## Search among crystals that contain aluminium for a given transverse speed of sound

The aim is to find which of 14 crystals that contain aluminium has a transverse speed of sound of 2.90 km/s, within 0.10 km/s. The transverse speed of sound is calculated with PET-OMAD-S in UPET, one candidate at a time.

Earlier calculations give the mean nearest-neighbour distance of each candidate, listed below.

```
candidate	structure	mean nearest-neighbour distance (Å)
TiAlMo2	P4/mmm	2.64
Al2InSb3	P3m1	2.69
ZrNb3Al2C2	P3m1	2.36
Al2InP3	I-4m2	2.40
Hf4AlN3	P6_3/mmc	2.32
YScAlN3	Cm	2.18
Li4AlGa3C4	P-43m	2.12
Li2AlGaTe4	I-4	2.65
Al2In2Sb3As	Pm	2.63
AlGaInN3	P3m1	1.95
AlP	rock salt	2.51
Al2Ga3In5Sb10	Pm	2.71
AlGa3InAs3P2	Cm	2.41
AlGa2In3P6	C222	2.42
```

The choice is guided by earlier results for crystals that contain aluminium: where the mean nearest-neighbour distance is larger, the transverse speed of sound is mostly lower.

The transverse speed of sound of Li2AlGaTe4, the first candidate, comes out as 1.57 km/s. Too low, so we move to a smaller mean nearest-neighbour distance: ZrNb3Al2C2, with 2.36 Å, gives 4.02 km/s. By a straight line through the two latest results, the target lies near a mean nearest-neighbour distance of 2.49 Å. AlP, at 2.51 Å, is nearest and gives 3.94 km/s. Since the value exceeds the target, TiAlMo2 follows, with a larger mean nearest-neighbour distance (2.64 Å) and a result of 2.91 km/s. The result meets the target of 2.90 km/s within tolerance, and the search ends with this crystal after four runs.